We search for the biaxial strain in the (111) plane that brings the minimum direct gap of RbZnF3 (cubic perovskite) to 4.544 eV within 0.009 eV, using WC+SOC in GPAW. A prior PBE relaxation fixes the structures used here. The available runs cover 0, +0.5, +1 and +1.5 % and no settings in between.

The first run, at 0 %, gives 4.659 eV. The search opens at the extreme end of the range, and the result there is too high. That leaves settings on one side only. We run +0.5 % next and obtain 4.602 eV. The linear estimate from the last two runs puts the target near +1.01 %. We run the closest setting, +1 %, and get 4.541 eV. This lies within the tolerance around the target of 4.544 eV, so the search stops after three runs.

The runs described above appear below in chronological order.

```
strain (%)	minimum direct gap (eV)
0	4.659
0.5	4.602
1	4.541
```